The question here is which of the 10 crystals that contain calcium comes to an elastic constant C11 of 84 GPa, to within 5 GPa. Calculations are done one candidate at a time, with PBEsol in VASP 6.6.1. Earlier calculations give the following values of formation energy for the candidates:

| candidate | formation energy (eV/atom) |
|---|---|
| CaSn3Se3S (Pm-3m) | -0.845 |
| Ca2ZnP2 (I4/mmm) | -0.833 |
| Sr2CaSe3 (P-3m1) | -2.054 |
| CaAl6 (Pm-3m) | 0.527 |
| CaSnB2O6 (R-3) | -2.511 |
| CaZnO2 (I4_1/amd) | -2.205 |
| CaCO3 (R-3c) | -2.360 |
| CaAg2S2 (P-3m1) | -0.900 |
| CaZnC2O6 (R-3) | -1.931 |
| CaSi2 (P4_132) | -0.376 |

Among crystals that contain calcium, a higher formation energy has mostly gone with a lower elastic constant C11 in earlier results. The search used this as a guide.

The first candidate is CaSn3Se3S, with an elastic constant C11 of 140 GPa. To bring the value down, a candidate with a higher formation energy is needed. CaAl6, whose formation energy is 0.527 eV/atom, gives 87 GPa. This crystal is therefore the one sought, and the search ends here.